## The minimum direct gap of MgZnSn4O10 (Amm2) as a function of biaxial strain in the (001) plane

At which biaxial strain in the (001) plane does the minimum direct gap of MgZnSn4O10 (Amm2) reach 1.63 eV, within 0.01 eV? We answer this with LDA calculations in SIESTA. Structure relaxation was done separately, with r2SCAN, before these runs. Only the settings -2, -1, 0, +1 and +2 % are available for runs.

A first run at 0 % returns 1.55 eV. Since the value is too low and the direction is unknown, we try +1 %. This gives 1.50 eV. Fitting a straight line to the last two results puts the target near -1.6 %. The run at -2 %, the nearest setting, gives 1.63 eV. The result lies within the tolerance, and the target of 1.63 eV is met after three runs.